Which of 10 crystals of space group Fm-3m has a density of 2.260 g/cm³, within 0.200 g/cm³? The density is calculated with optB88-vdW in VASP, one candidate at a time.

The following table gives the mean atomic mass, known in advance, for all candidates:

| candidate | mean atomic mass (u) |
|---|---|
| SrMg3 | 40 |
| Ba2YSbO6 | 58 |
| K3Sb | 60 |
| K3Bi | 82 |
| Ni3Sn | 74 |
| K3As | 48 |
| YMg3 | 40 |
| Y6Al2O | 67 |
| Ba2LaSbO6 | 63 |
| Y6Al2C | 67 |

Among crystals of space group Fm-3m, those with a higher mean atomic mass mostly have a higher density. We use this trend to choose the next candidate. The first candidate is Y6Al2C. Its density comes out at 4.422 g/cm³. Since the result is too high, the next choice is Ba2YSbO6, with a lower mean atomic mass of 58 u. The calculation gives 6.358 g/cm³. With Ba2YSbO6, the value went the wrong way. The mean atomic mass alone does not decide the outcome. We go on. Since the result is too high, the next choice is SrMg3, with a lower mean atomic mass of 40 u. The calculation gives 2.378 g/cm³. Its result meets the target of 2.260 g/cm³. This crystal is the answer.